## Matching a target maximum zone-centre phonon frequency without LO shift within a set of crystals that contain germanium

The task is to find, among 9 crystals that contain germanium, a crystal whose maximum zone-centre phonon frequency without LO shift is 268.5 cm⁻¹ within 20.0 cm⁻¹. We use PBEsol in GPAW 26.7.0 and calculate one candidate after the other. For each candidate, the bulk modulus is known from earlier calculations, as shown in the table.

```
candidate,structure,bulk modulus (GPa)
SiGe2Pb,P-4m2,57.0
CoWSi2Ge2,P4/mmm,186.5
Ge4TeSe3,R3m,47.7
NaGe2,CdI2 type,33.8
GeC,rock salt,186.9
CdGeAs2,I-42d,61.9
CdGeCS,Pmm2,99.0
HfGe2SnO8,Cmm2,219.7
TiTaGe2,Amm2,158.0
```

We pick candidates with one trend in mind. In earlier results for crystals that contain germanium, a higher bulk modulus mostly came with a higher maximum zone-centre phonon frequency without LO shift.

Our first run is for CdGeCS, which gives 721.0 cm⁻¹.

The value is too high, so we choose NaGe2, which has a lower bulk modulus of 33.8 GPa. The calculation gives 255.6 cm⁻¹.

This lies within the tolerance of the target, so we have found our crystal.